**The pressure at which Ir (hcp) reaches a set change in volume per atom**

This section looks for the pressure that gives Ir (hcp) a change in volume per atom of -5.0 %, within 0.2 %. All runs use PET-OMat-S in UPET. Calculations are available only at 5, 10, 15 and 20 GPa.

The search starts at 5 GPa. The result is -1.4 %.

A value that is too high came from the first run. That run used a setting at the end of the range. The remaining candidates all lie on one side. 15 GPa comes next. The result is -3.9 %.

A linear estimate from the last two runs puts the target near 19.4 GPa. The closest setting that can be used is 20 GPa. The run there gives -5.1 %.

This value is close enough to the target. The search is complete.